Target: a defect formation energy of 2.65 eV, within 0.10 eV. Candidates: 11 tungsten vacancies. Method: SevenNet-l3i5 in SevenNet 0.13.0, one candidate per run. The maximum shift of a host atom of every candidate is known from earlier calculations:

```
candidate  crystal structure                                                                defect  max. shift of a host atom (Å)
WSi2                  I4/mmm                                           W vacancy, cell of 26 atoms                            0.1
WTeSe                      –                                    W vacancy, sheet, cell of 35 atoms                            0.1
WS2                        –                                    W vacancy, sheet, cell of 35 atoms                            0.0
W2MoSi6                 C2/m                                           W vacancy, cell of 26 atoms                            0.0
WSiC2                    R3m                                           W vacancy, cell of 27 atoms                            0.2
NbW2C2N                 P3m1                     W vacancy (next to 3 C and 3 N), cell of 23 atoms                            0.2
Zr2W2C3                  R3m                             W vacancy (site 1 of 2), cell of 27 atoms                            0.1
TaW2                    Fmmm  W vacancy, −1.2% biaxial strain in the (001) plane, cell of 35 atoms                            0.1
TaW3Si7Ge                 Cm                             W vacancy (site 2 of 3), cell of 35 atoms                            0.0
TaWN2                   Imm2                                           W vacancy, cell of 31 atoms                            0.1
HfWN2                    P-6                             W vacancy (site 3 of 3), cell of 35 atoms                            0.1
```

In earlier results for tungsten vacancies, those with a larger maximum shift of a host atom mostly have a lower defect formation energy. The choice of candidate follows this trend.

Candidate one is the W vacancy in Zr2W2C3, at 3.77 eV. A larger maximum shift of a host atom should lower the result, so the W vacancy in WSiC2 (0.2 Å) follows and gives 2.71 eV. This is the crystal the search was looking for.